Using PBE in the unnamed plane-wave code, we look for the biaxial strain in the (001) plane at which CuAuSn4Bi4 (C2) reaches a density of 9.18 g/cm³, allowing 0.01 g/cm³ either way. The available settings are 0, +0.8, +1.6 and +2.4 %, and no others can be run.

We start at 0 % and get 9.34 g/cm³.

Given that stretching a crystal usually lowers its density, and with the last value too high, the search moves on to +0.8 %. That run gives 9.25 g/cm³.

A linear estimate based on the last two runs lands at about +1.42 %. The run at the nearest setting, +1.6 %, gives 9.18 g/cm³.

With 9.18 g/cm³ at +1.6 %, we are within range of 9.18 g/cm³. The search needed three runs.